For Si7Ge (P-43m), the biaxial strain in the (001) plane was sought at which the strain normal to the plane equals -0.8 %, within 0.2 %. The answer was obtained from r2SCAN calculations in VASP. Only -2.4, -1.2, +1.2 and +2.4 % are available as settings for these runs.

The first run, at +2.4 %, gave -1.8 %. It is known that a crystal that is stretched in a plane usually gets thinner across it. With the current value too low, the search was therefore moved to +1.2 %, where -0.9 % was found. This agrees with the target of -0.8 % within the tolerance. In total, two runs were made.